The pressure at which LuNbO4 (P-4m2) reaches a given lattice parameter c

To find the pressure at which LuNbO4 (P-4m2) has a lattice parameter c of 5.159 Å (within 0.009 Å), calculations were run with PBEsol using GPAW. The settings covered by the runs are 0, 4, 8, 12 and 16 GPa. No other settings can be checked with this data.

The search starts at 0 GPa, where the result is 5.310 Å. At this point the value is too high. The search continues on the side given by the fact that pressure usually shortens the lattice parameters, which leads to 8 GPa and a result of 5.206 Å. From a straight line through the last two points, the target lies at about 11.6 GPa. The run at 12 GPa, which is closest to that, gives 5.163 Å. The result is within the tolerance, so the search stops here.